The aim is to find, among 8 crystals of space group R3m, one whose refractive index equals 2.04 within 0.05. Candidates are calculated one at a time with r2SCAN, using the unnamed code.

Values of band gap for all candidates, known from earlier calculations, are collected in the table below.

```
candidate,band gap (eV)
LiGaO2,1.438
B4AsP3,1.242
CuCSN,2.383
LiAlO2,2.796
MgGa2O4,3.309
Ga4AsP3,1.651
ZnAlGaO4,2.525
Al4AsP3,1.682
```

For crystals of space group R3m, earlier results indicate that the refractive index is mostly lower where the band gap is larger. This trend guides the search. We start with LiAlO2, which gives 1.69. Since the result falls short of the target, the next candidate has a smaller band gap. This is CuCSN (2.383 eV), which gives 2.14. Linear estimation from the last two results points to a band gap of about 2.475 eV. We take ZnAlGaO4, whose band gap of 2.525 eV is the closest available, and obtain 1.90. No untried candidate has a band gap in the interval from 2.383 eV to 2.525 eV, which is where the results and the search rule locate the wanted crystal. The search therefore stops here. The nearest result was that of CuCSN, 2.14.